**Selecting from crystals that contain tantalum by shear modulus**

Among 9 crystals that contain tantalum, the aim is a shear modulus of 90.2 GPa within 6.0 GPa. Candidates are calculated one after another with r2SCAN+D3(BJ)-ATM in the unnamed code.

For each candidate, earlier calculations provide the mean nearest-neighbour distance:

```
candidate           mean nearest-neighbour distance (Å)
TaNbN2 (P-6m2)                                   2.2022
LaTaSi2O8 (I-4m2)                                1.7365
LaTaSiGeO8 (I-4m2)                               1.7804
TaPO4 (Cmcm)                                     1.6245
LaTaGe2O8 (I-4m2)                                1.8357
ZrTaC2 (P4/mmm)                                  2.2721
TaC (P6_3/mmc)                                   2.1274
TaC (zinc blende)                                2.0799
ZrTa3C4 (Pm-3m)                                  2.2538
```

Guiding the choice is a trend seen in earlier results for crystals that contain tantalum: a larger mean nearest-neighbour distance mostly goes with a higher shear modulus.

The first candidate is TaNbN2, with a shear modulus of 228.7 GPa. Too high. Moving to a smaller mean nearest-neighbour distance, the next choice is LaTaSiGeO8 (1.7804 Å), which yields 77.7 GPa. The last two results, joined by a straight line, point to a mean nearest-neighbour distance of about 1.8153 Å. Taking LaTaGe2O8 (1.8357 Å), the closest remaining, gives 68.2 GPa. The result for LaTaGe2O8 moved away from the target, against the rule of thumb, so the mean nearest-neighbour distance is not all that counts. The search continues. The next candidate, TaC (zinc blende), has a larger mean nearest-neighbour distance (2.0799 Å), as the last result was too low. It gives 91.0 GPa. The target of 90.2 GPa is met within the tolerance by this crystal, and no further candidates are needed.